Finding the biaxial strain in the (0001) plane that gives LaYScAlO6 (R3) a chosen volume per atom

Using PBEsol in GPAW, we look for the biaxial strain in the (0001) plane at which LaYScAlO6 (R3) has a volume per atom of 11.90 Å³, give or take 0.02 Å³. Runs are limited to -0.8, 0, +0.8 and +1.6 %, and no other setting can be chosen.

The search begins with a run at 0 %, which gives 11.65 Å³. So far the result is too low, and stretching a crystal usually gives it more volume. The search therefore moves to +0.8 %, on the side that corrects this, and obtains 11.78 Å³. From a straight line through the last two points, the target should lie near +1.54 %. The nearest setting we can use is +1.6 %, and it gives 11.90 Å³. That is close enough to 11.90 Å³ to fall within the tolerance, and the search stops after three runs.

The following table gives each run from the steps above, in the order in which they were made.

```
strain (%)	volume per atom (Å³)
0	11.65
0.8	11.78
1.6	11.90
```